Runs with SevenNet-0 in SevenNet 0.13.0 are used to find a crystal with a Young's modulus of 120 GPa, within 6 GPa. There are 9 crystals that contain tungsten to choose from, and they are calculated one at a time. The following table gives the mean nearest-neighbour distance of each candidate. The values come from earlier calculations.

```
candidate   structure  mean nearest-neighbour distance (Å)
Ag3W       Cu3Au type                               2.9201
NbWMo2        Heusler                               2.7773
V2CrWN4         P-3m1                               2.0800
WMo2N3          P-3m1                               2.1866
TaW3Mo3            Cm                               2.6414
HfVW2N2          P4mm                               2.1144
MnZnAl9W        P-6m2                               2.6209
NbWSi2         Pmc2_1                               2.5608
NbCo3Rh3W       P-4m2                               2.6274
```

The choice of candidates is guided by earlier results. For crystals that contain tungsten, those with a larger mean nearest-neighbour distance mostly have a lower Young's modulus.

1. The first run is for Ag3W. It gives 91 GPa.
2. The value is below the target. The next candidate should have a smaller mean nearest-neighbour distance. NbWMo2 has 2.7773 Å, and it gives 116 GPa.

The target of 120 GPa is reached within the tolerance. This crystal is the answer, found after two runs.